Te (P3_121): reaching a set minimum direct gap by adjusting uniaxial strain along z

This part concerns Te (P3_121). Using r2SCAN calculations in the unnamed plane-wave code, I search for the uniaxial strain along z at which its minimum direct gap is 0.54 eV, give or take 0.01 eV. My runs are restricted to -0.79, 0, +0.72 and +1.05 %.

I started at 0 %, which gives 0.59 eV. The result lies above the target. To find out which way to go, I added a run at +0.72 %, with a result of 0.54 eV. This meets the target within the tolerance, so I concluded the search after two runs.